## Biaxial strain in the (010) plane needed for WMo3S8 (Pmm2) to reach a target volume per atom

The objective was a volume per atom of 17.006 Å³ (tolerance 0.060 Å³) for WMo3S8 (Pmm2), adjusted through the biaxial strain in the (010) plane. Runs were done in VASP with PBE+D3(BJ). Only the settings -2, -1, 0, +1 and +2 % were available for runs.

Run one was done at 0 % and gave 17.307 Å³. The last result was too high. The next setting, -2 %, was chosen on the side indicated by the fact that stretching a crystal usually gives it more volume. It gave 16.733 Å³.

A straight-line estimate through the last two results gave roughly -1.0 %. Rounded to the nearest available setting, -1 %, this yielded 17.018 Å³. That value lay within the tolerance, and the search was closed.